## Screening crystals that contain aluminium for a specified minimum direct gap

Which of these 11 crystals that contain aluminium reaches a minimum direct gap of 4.7 eV, within 0.2 eV? Candidates are calculated singly with LDA in SIESTA 5.4.2. Start from volume per atom, known for each candidate from earlier calculations.

| candidate | volume per atom (Å³) |
|---|---|
| AlIn2P3 (I-4m2) | 23.36 |
| AlN (zinc blende) | 10.23 |
| MgAl2O4 (R3m) | 9.22 |
| AlGa6SbAs6 (Cm) | 23.29 |
| Al2In3Sb3P2 (Imm2) | 28.13 |
| Al4SbAsP2 (Cm) | 22.76 |
| Al6AsN5 (P31m) | 11.68 |
| AlGa2Au3O6 (C2/m) | 11.43 |
| Al2Os (I4/mmm) | 13.52 |
| AlIn4P5 (R3m) | 24.08 |
| InAlN2 (R-3m) | 10.30 |

Guide: in earlier results for crystals that contain aluminium, the minimum direct gap is mostly smaller where the volume per atom is larger. We start with Al2Os: 1.2 eV. This is too low, so a crystal with a smaller volume per atom comes next: MgAl2O4, with a volume per atom of 9.22 Å³. It gives 4.7 eV. This is the one looked for. It agrees with 4.7 eV within the tolerance.